Here the goal is a Fermi velocity of 1.24 ×10⁵ m/s for VNiSi (half-Heusler), within 0.01 ×10⁵ m/s, and the setting to vary is biaxial strain in the (111) plane. All runs use LDA in CP2K. All calculations start from structures already relaxed with PBEsol. Settings other than 0, +1.5, +3 and +4.5 % could not be run, so only those values are covered.

First try: 0 %, which gives 1.38 ×10⁵ m/s. With the first run at the end of the range already too high, the search could only move one way. Running +3 % gave 1.29 ×10⁵ m/s. The last two results, joined by a straight line, hit the target at roughly +4.7 %. So next is +4.5 %, giving 1.24 ×10⁵ m/s. That matches 1.24 ×10⁵ m/s within tolerance, so the search is done.